### The pressure that gives Ti3SbO2 (P-3m1) a chosen volume per atom

The volume per atom of Ti3SbO2 (P-3m1) should come to 11.832 Å³, within 0.030 Å³. The pressure that achieves this is sought with HISS in the unnamed plane-wave code. At 0, 3, 6, 9 and 12 GPa a run is possible, and at no other setting.

A first calculation at 0 GPa returns 12.523 Å³. Because pressure lowers the volume per atom, a value that is too high calls for a move toward 3 GPa. There the result is 12.324 Å³.

That step moved toward the target, not far enough. A run at 6 GPa yields 12.146 Å³. A straight line through the last two runs reaches the target near 11.3 GPa. The nearest available setting is 12 GPa, which gives 11.825 Å³. That is within the tolerance of the target, so the search ends.